# Picking from crystals that contain mercury by mean nearest-neighbour distance

The aim is a crystal with a mean nearest-neighbour distance of 2.731 Å, within 0.020 Å, chosen from 11 crystals that contain mercury. Candidates are calculated one by one with PET-OMat-S in UPET. I already know the mean atomic mass of all candidates. Here it is:

| candidate | structure | mean atomic mass (u) |
|---|---|---|
| Hg3PbTe4 | Pm-3m | 164.9 |
| Mg2Hg2TeSe3 | R3m | 101.8 |
| MgHgSe2 | P6_3mc | 95.7 |
| Ca2Hg2SeC | P-6 | 95.4 |
| Hg2SeS | P3m1 | 128.1 |
| Hg6Te3Se2S | P3m1 | 148.0 |
| K3ZnHg2Sb3 | R32 | 105.5 |
| Ba2Ca2Cu3HgO8 | P4/mmm | 54.6 |
| Ag2HgGeTe3Se | Aem2 | 118.8 |
| HgPbSeS | P3m1 | 129.7 |
| CdHg2Te3 | Imm2 | 149.4 |

I rely on a pattern seen earlier for crystals that contain mercury: those with a higher mean atomic mass mostly show a larger mean nearest-neighbour distance. For CdHg2Te3, the first candidate, I find 2.878 Å. That is too high, so I turn to a crystal with a lower mean atomic mass: HgPbSeS, at 129.7 u. It gives 2.719 Å. The result lies within the tolerance of the target, which makes this the crystal I wanted.